Calculations with HSE06 in VASP are used to search 11 crystals of space group R-3m that contain nitrogen. The target is a minimum direct gap of 3.65 eV, with a tolerance of 0.10 eV. One candidate is calculated at a time. The structures used here come from an earlier relaxation with PBEsol. Each candidate is listed with its mean atomic mass, which is known beforehand.

```
candidate,mean atomic mass (u)
Y2ScGaN4,43.56
Ge3Sn3N8,49.01
AlBN2,16.45
GaInN2,53.14
ScGaN2,35.67
Y2ScInN4,49.20
ScInN2,46.95
Sc2AlInN4,35.97
YSc2InN4,43.71
InAlN2,42.45
YIn3N4,61.17
```

The choice is guided by a trend. For crystals of space group R-3m that contain nitrogen, those with a higher mean atomic mass mostly show a smaller minimum direct gap.

A first calculation, for Ge3Sn3N8, gives a minimum direct gap of 2.18 eV.

The result lies below the target. We therefore turn to a crystal with a lower mean atomic mass: ScGaN2, at 35.67 u. Its value is 4.28 eV.

A straight line through the two latest results suggests a mean atomic mass of about 39.67 u. Since InAlN2 lies nearest, at 42.45 u, it is calculated next. The value is 3.61 eV.

With this result the target is met. The search ends here.